# Strain along a shortest lattice vector under uniaxial stress required for a given band gap of GeSnSe2S2 (single layer)

Question: at which strain along a shortest lattice vector under uniaxial stress does the band gap of GeSnSe2S2 (single layer) reach 0.42 eV, within 0.01 eV? Calculations with LDA in CP2K 2026.2 are used to answer it. Structural relaxation was done in advance, with r2SCAN. Only the settings -1.2, 0, +1.2 and +2.4 % are accessible to the calculations.

Run 1 is made at 0 %. Result: 0.37 eV. Below target. To find the direction, the next run is made at -1.2 %, which gives 0.26 eV.

Wrong direction. The next setting, +2.4 %, lies on the opposite side and yields 0.42 eV. The value is within the tolerance. The search ends.